The aim is to find which of 12 crystals of two elements has a basal-plane Drude plasma energy of 3.60 eV, to within 0.20 eV. The basal-plane Drude plasma energy is calculated for one candidate at a time with PBE in Quantum ESPRESSO 7.5. The Fermi velocity of each candidate, known from earlier calculations, is listed below.

| candidate | structure | mean Fermi velocity (×10⁵ m/s) |
|---|---|---|
| Au2Pt | I4/mmm | 7.7 |
| MoSb | WC type | 5.1 |
| SrSi2 | CdI2 type | 6.1 |
| MnGa | P4/mmm | 5.1 |
| CuPd | CsCl type | 3.7 |
| AlSb | I4_1/amd | 10.3 |
| NbC | WC type | 3.6 |
| Pd2Si | I4/mmm | 7.2 |
| AlCu | P4/mmm | 9.4 |
| ZrN | rock salt | 10.1 |
| IrRu | P4/mmm | 6.7 |
| BaLi2 | P6/mmm | 4.4 |

For crystals of two elements, previous results suggest that the basal-plane Drude plasma energy is mostly higher when the Fermi velocity is higher, and the candidates are chosen with this in mind.

The first calculation, for MoSb, gives a basal-plane Drude plasma energy of 4.07 eV. Too high, so BaLi2 is chosen next for its lower Fermi velocity of 4.4 ×10⁵ m/s. Its result is 3.60 eV. At 3.60 eV, BaLi2 falls within the tolerance, and the search ends after two runs.